Using CP2K 2026.2 with LDA, runs at several settings were made to find the biaxial strain in the (10-10) plane at which the band gap of Mg2Ge2N3Cl3 (R3) is 1.628 eV, within 0.010 eV. The geometries were not relaxed as part of these calculations, but had been relaxed beforehand with PBEsol. Only the settings 0, +1.2, +2.4 and +3.6 % were available for the runs.

I started with a run at 0 %, which gives 1.723 eV.

Run one used an end setting and came out too high. That leaves settings on one side only. Next is +1.2 %, which gives 1.633 eV.

This value is sufficiently close to the target, and so no further runs were needed.